### Target band gap within crystals with the rutile structure that contain hydrogen

Using PBEsol in VASP, candidates from 8 crystals with the rutile structure that contain hydrogen are calculated in turn to find a band gap of 1.5 eV, within 0.1 eV. Known volume per atom of the candidates, taken from earlier calculations:

| candidate | volume per atom (Å³) |
|---|---|
| BeH2 | 5.56 |
| MgH2 | 10.00 |
| EuH2 | 16.09 |
| CaH2 | 15.21 |
| HgH2 | 14.57 |
| TiH2 | 7.72 |
| LaH2 | 15.87 |
| PbH2 | 15.38 |

Among crystals with the rutile structure that contain hydrogen, a larger volume per atom has mostly gone with a smaller band gap in earlier results, so that guides which candidate to try.

Starting with PbH2: 0.0 eV. That is below the target, so the next candidate should have a smaller volume per atom: HgH2, whose volume per atom is 14.57 Å³. It gives 1.6 eV. Close enough to 1.5 eV, so this crystal is the one looked for.